## Selection of a crystal with a given electron affinity from films that contain hafnium

For 14 films that contain hafnium, the electron affinity is computed one by one with PBEsol using GPAW 26.7.0, until a value of 2.5 eV within 0.1 eV is found. In the following table, the band gap known from earlier calculations is shown for each candidate.

\begin{tabular}{lrrr}
\hline
candidate & crystal structure & film & band gap (eV) \\
\hline
ZrHfO4(010) & Pc & 15.1 Å & 3.486 \\
RbHfAgTe3(010) & P2\_1/m & 8.3 Å & 1.143 \\
SrHf2PbO6(100) & I-42m & 5.7 Å & 3.721 \\
HfSnS4(100) & P2\_1 & 18.6 Å & 0.615 \\
Hf2Ti2SeO7(100) & – & 8 Å, Se at the surface & 2.590 \\
Hf5S2O8(100) & – & 12 Å, S at the surface & 1.425 \\
HfZnO3(11-20) & R3c & 7.9 Å & 2.933 \\
HfTeO(11-20) & P3m1 & 8.8 Å & 1.079 \\
MgHfTiO5(001) & C2/m & 10.1 Å & 1.863 \\
HfTiSeO3(001) & – & 7 Å, Se at the surface & 1.309 \\
Hf2In2O7(010) & C2/m & 4.5 Å & 2.520 \\
Zr4HfO10(100) & I4/m & 8.0 Å & 0.848 \\
Hf3Sn3S10O2(110) & – & 8 Å, O at the surface & 0.780 \\
HfO2(001) & I4\_1/amd & 10.5 Å & 3.538 \\
\hline
\end{tabular}

Earlier results for films that contain hafnium show that a larger band gap mostly goes with a smaller electron affinity. This is used to guide the choice of candidates. The first crystal calculated is HfTeO(11-20), with an electron affinity of 4.5 eV. Since the result is too high, a larger band gap is required. The candidate HfZnO3(11-20) (2.933 eV) gives 3.5 eV. Too high a value calls for a larger band gap, and SrHf2PbO6(100), with 3.721 eV, is calculated next, yielding 1.4 eV. A straight line through the last two results puts the target at a band gap of about 3.308 eV. Of the remaining candidates, ZrHfO4(010) comes nearest (3.486 eV) and gives 3.6 eV. A straight line through the last two results puts the target at a band gap of about 3.604 eV. Of the candidates left, HfO2(001) comes nearest, at 3.538 eV. It gives 2.4 eV. This crystal is accordingly taken as the one that was looked for, and no further crystals are examined.